Finding a crystal with a set band gap among single layers that contain antimony

To find a band gap of 1.549 eV, within 0.060 eV, among 12 single layers that contain antimony, we calculate the band gap of single candidates in turn, with r2SCAN in GPAW.

Earlier calculations give the following values of mean nearest-neighbour distance for the candidates.

| candidate | mean nearest-neighbour distance (Å) |
|---|---|
| ScGe2SbS5 | 2.631 |
| Ge3Bi3Sb2AsSe12 | 2.723 |
| BiSbI6 | 3.053 |
| InSbTe2Se | 2.928 |
| ScSbTeSe2 | 2.808 |
| GaSbTeSe2 | 2.731 |
| BiSbS3 | 2.739 |
| SbAsTe2Se | 2.857 |
| GeBiSbS4 | 2.666 |
| GeSb2Se4 | 2.768 |
| Ga2AgSbS5 | 2.397 |
| Ga3Sb2N | 2.100 |

A useful guide comes from earlier results for single layers that contain antimony. Those with a larger mean nearest-neighbour distance mostly have a larger band gap, so we pick candidates with this in mind.

1. We begin with Ge3Bi3Sb2AsSe12, for which the calculation gives 0.189 eV.
2. Since we are below the target, we choose a crystal with a larger mean nearest-neighbour distance. InSbTe2Se, at 2.928 Å, gives 0.760 eV.
3. The result is below the target. We therefore try BiSbI6, with a larger mean nearest-neighbour distance of 3.053 Å, and obtain 2.576 eV.

After three runs, the search ends without a match. Taken together, the results so far and the rule that guided the search place the wanted crystal at a mean nearest-neighbour distance between 2.928 Å and 3.053 Å, yet none of the untried candidates falls in that range. The closest result was that of InSbTe2Se, at 0.760 eV.